12 crystals of space group Pa-3 are candidates. Target linear thermal expansion coefficient at 300 K: 10.54 ×10⁻⁶/K, within 0.20 ×10⁻⁶/K. Each is calculated in turn with PET-OMAD-S in UPET. The table gives the shear modulus of each candidate, taken from earlier calculations.

| candidate | shear modulus (GPa) |
|---|---|
| PdSb2 | 34 |
| PtAs2 | 77 |
| NiAs2 | 53 |
| NiP2 | 84 |
| SiO2 | 222 |
| FeSe2 | 108 |
| RuSe2 | 101 |
| RuTe2 | 70 |
| OsS2 | 126 |
| FeTe2 | 78 |
| CuS2 | 30 |
| CoSe2 | 73 |

For crystals of space group Pa-3, earlier results link a higher shear modulus mostly to a smaller linear thermal expansion coefficient at 300 K, which guides the next choice.

Run 1 is FeTe2, with linear thermal expansion coefficient at 300 K at 7.99 ×10⁻⁶/K. The result is too low, so CuS2 follows, its shear modulus lower at 30 GPa. Result 13.99 ×10⁻⁶/K. Linear estimate from the last two results: shear modulus about 58 GPa. Closest remaining is NiAs2, at 53 GPa, giving 8.77 ×10⁻⁶/K. By a straight line through the last two points, the target lies near 45 GPa in shear modulus. PdSb2 (34 GPa) is nearest and gives 10.50 ×10⁻⁶/K. It is within tolerance, so this is the crystal sought.